The target is a band gap of 1.398 eV ± 0.020 eV for Zr3Se2S4 (single layer). The share of Zr replaced by Pt is varied and each setting is evaluated with MS2 in VASP 6.6.1. Crystal structures were relaxed beforehand with r2SCAN. Calculations are available only at the following settings: 0, 33.3, 66.7 and 100 %.

An initial run at 66.7 % gives 1.438 eV. The result is above the target. A single run does not indicate the direction, so 33.3 % is tested next, giving 1.386 eV.

This agrees with the target within the tolerance. The search ends after two runs. Interpolating between the calculated points, 1.398 eV is reached at about 41.0 %.